Which of these 9 crystals that contain tantalum has a formation energy of −2.8332 eV/atom, within 0.1000 eV/atom? The formation energy is calculated for one candidate at a time with PBEsol in Quantum ESPRESSO 7.5.

The mean atomic mass of each candidate is known in advance and listed here.

```
candidate          mean atomic mass (u)
Ta3VO10 (Pm)                       53.8
ZrTiTa2Si4 (Pmmm)                  76.7
Ta2NbCN2 (Pm)                      82.5
Ta3Nb2C5 (R-3m)                    78.9
NaTa3O8 (Pmmn)                     57.8
TaNb2Ru9 (P-3m1)                  106.4
Ta2AlCu (Pmmm)                    113.1
TaV2C2 (P6_3/mmc)                  61.4
Ta2Pt6Si (P-6)                    173.4
```

The choice is guided by earlier results for crystals that contain tantalum. There, crystals with a higher mean atomic mass mostly had a higher formation energy.

The first candidate is Ta2NbCN2. Its formation energy comes out at −1.0085 eV/atom.

That is too high, so next is a crystal with a lower mean atomic mass. This is Ta3VO10, at 53.8 u, and it gives −2.7543 eV/atom.

Found it after two runs. The search ends.